Sought: a crystal, out of 15 crystals of space group Cm, whose Young's modulus is within 8.0 GPa of 177.1 GPa. Method: PET-OMat-S+D3(BJ). Program: UPET 0.3.1. One candidate per run. For each candidate, the volume per atom from earlier calculations is as follows.

| candidate | volume per atom (Å³) |
|---|---|
| GaIn5Te2Se4 | 30.332 |
| Ga3In3Te4Se2 | 31.153 |
| AlGaInAs3 | 24.638 |
| RbKSe3 | 31.251 |
| BiSb3Te3Se3 | 29.546 |
| AlGa4N5 | 11.287 |
| Hf2SnSe3S3 | 23.487 |
| Al2Ga5InAs8 | 23.564 |
| AlGaInP3 | 21.868 |
| AlGaInSb3 | 30.913 |
| MgZn2Si3N6 | 10.566 |
| Al7InSb4As2P2 | 25.666 |
| Al4B3P7 | 16.058 |
| BiSb3Te3S3 | 28.032 |
| As4P3I3 | 25.364 |

For crystals of space group Cm, earlier results indicate that the Young's modulus is mostly lower when the volume per atom is larger. This is used to select candidates.

The search begins with As4P3I3, for which the calculated Young's modulus is 37.2 GPa. Too low. Moving to a smaller volume per atom, AlGa4N5 (11.287 Å³) is calculated next and gives 277.5 GPa. By a linear estimate, the target corresponds to a volume per atom of roughly 17.169 Å³. Of those left, Al4B3P7, at 16.058 Å³, is the closest and yields 172.0 GPa. This crystal satisfies the tolerance for the target value 177.1 GPa, which ends the search after three runs.